Setting the share of S replaced by Te to hit a target volume per atom for PbS (rock salt)

The volume per atom of PbS (rock salt) should come to 32.491 Å³, within 0.300 Å³. I searched for the share of S replaced by Te that does this, using PBEsol in VASP. The calculations can only be done at 0, 25, 50, 75 and 100 %, so those are the values to pick from.

I started at 25 %. That gave 27.937 Å³. That was below the target, and one run can't show the direction. A second run at 50 % gave 29.947 Å³.

From the last two runs, a linear estimate gives roughly 82 %. So I ran 75 %, the nearest setting. That gave 31.778 Å³. Still short of the target, though the direction was right. I tried 100 % next. The result was 33.444 Å³. The search ends without a match. The target of 32.491 Å³ lies between the results for 75 % and 100 %, which are neighbouring settings. Both miss the tolerance. 75 % comes closest, with 31.778 Å³. A line between the two points gives about 86 %.